Calculations with r2SCAN in VASP are used to find the biaxial strain in the (001) plane that brings the volume per atom of Fe2MoB4 (Immm) to 8.137 Å³, within 0.020 Å³. Calculations can be done at -2, -1, 0, +1 and +2 % and at no other setting.

The search begins at +1 %, with a result of 8.399 Å³.

It is known that stretching a crystal usually gives it more volume. With the current value too high, the search continues at −1 %, which yields 8.150 Å³. With this value the target of 8.137 Å³ is met, and no further run is needed.